This study identifies, by calculation, the share of K replaced by Na required for the volume per atom of K2Te (antifluorite) to equal 39.48 Å³ within 0.70 Å³. All runs use PBE as implemented in Quantum ESPRESSO. No settings other than 0, 25, 50, 75 and 100 % were included in the calculations.

At 100 %, the first run returns 32.89 Å³. With the extreme setting yielding an insufficient value in the first run, the remaining candidates all lie on a single side. The subsequent calculation at 75 % returns 36.27 Å³. A linear estimate from the two latest runs gives approximately 51 %. Running at the nearest available setting, 50 %, yields 39.77 Å³. The target is reproduced within the tolerance, and the search terminates at this point.